### Finding the biaxial strain in the (001) plane that gives TiWTe8 (P422) a chosen volume per atom

The aim is to find the biaxial strain in the (001) plane giving TiWTe8 (P422) a volume per atom of 30.2 Å³, accurate to 0.1 Å³. Each run is a MACE-MPA-0 calculation in MACE. Only the settings -2.4, -1.2, 0, +1.2 and +2.4 % are available for runs.

The search begins with a run at 0 %, giving 29.1 Å³. The value so far is too low. Since stretching a crystal usually gives it more volume, the next run moves to +2.4 %, which gives 30.2 Å³. This meets the target of 30.2 Å³ within the tolerance, so no further runs are needed.